The aim here is to find the biaxial strain in the (0001) plane at which AlInSbP (R3m) attains a density of 4.75 g/cm³, to within 0.01 g/cm³. The answer comes from calculations with LDA, run in CP2K 2026.2. Within this study, a crystal can be computed at -2, -1, 0, +1 and +2 % only.

A first calculation at +1 % yields 4.55 g/cm³. It is well established that stretching a crystal usually lowers its density. As the current result was too low, the setting 0 % was the sensible next choice, and it returned 4.62 g/cm³. A straight line through the last two runs reaches the target at about −1.9 %. The nearest available setting is −2 %, which gives 4.75 g/cm³. This meets the target within the tolerance, and three runs were needed in all.